Calculations with PBE in VASP 6.6.1 are used to determine the biaxial strain in the (001) plane at which the mean nearest-neighbour distance of NaFeAs (P4/nmm) equals 2.5850 Å, within 0.0020 Å. Runs can be performed at -3, -2, -1 and 0 %, and at no other setting.

A first calculation at 0 % gives 2.5956 Å. It is known that stretching a crystal usually moves its atoms apart. As the value was too high, the search moved to -1 %, and the result was 2.5839 Å. This lies within the tolerance of the target value, and the search ends here. Between the runs, the interpolated setting for exactly 2.5850 Å is about -0.91 %.